I am looking for a crystal among 13 crystals of space group P3m1 that contain phosphorus whose minimum optical phonon frequency is 61.3 cm⁻¹, give or take 4.0 cm⁻¹. Each candidate is calculated separately with PBE in VASP.

The candidates and their bulk moduli, taken from earlier calculations, are listed below.

\begin{tabular}{lr}
\hline
candidate & bulk modulus (GPa) \\
\hline
Al3SbPN & 70.1 \\
K2Ge2SbP & 28.7 \\
AlIn2Sb2P & 46.2 \\
Ga2InP3 & 69.0 \\
Al2Ga2PN3 & 139.5 \\
AlIn5P6 & 62.9 \\
Ga3As2P & 65.4 \\
K2Sn2SbP & 23.7 \\
Li3LaBiP & 44.6 \\
GaBPN & 155.1 \\
K2Pb2SbP & 19.1 \\
B4AsPN2 & 195.6 \\
AlGaInP3 & 71.5 \\
\hline
\end{tabular}

For crystals of space group P3m1 that contain phosphorus, earlier results link a higher bulk modulus to a higher minimum optical phonon frequency in most cases. That guided which candidate I took. Starting with GaBPN, I obtain a minimum optical phonon frequency of 158.9 cm⁻¹. Above the target, so next comes K2Pb2SbP, whose bulk modulus is lower at 19.1 GPa. It gives 26.9 cm⁻¹. A straight line through the last two points gives a target bulk modulus of roughly 54.5 GPa. Among those left, AlIn2Sb2P is closest at 46.2 GPa, and its result is 38.1 cm⁻¹. Since the result is below the target, I picked a crystal with a higher bulk modulus: AlGaInP3, at 71.5 GPa. It gives 59.7 cm⁻¹. That matches the target of 61.3 cm⁻¹, and the search ends after four runs.